**The density of RbI (rock salt) as the share of Rb replaced by Cs is varied**

At which share of Rb replaced by Cs does the density of RbI (rock salt) come to 3.879 g/cm³, within 0.010 g/cm³? We answered this with PET-OMAD-S calculations in UPET. Only 0, 25, 50, 75 and 100 % are available as settings for the runs.

At 25 %, the result is 3.686 g/cm³.

Since the result is too low, we tried 75 % to see the trend. It gives 3.812 g/cm³.

The step was in the right direction but too short. A run at 100 % gives 3.883 g/cm³.

The result is close enough to 3.879 g/cm³, so no further runs were needed.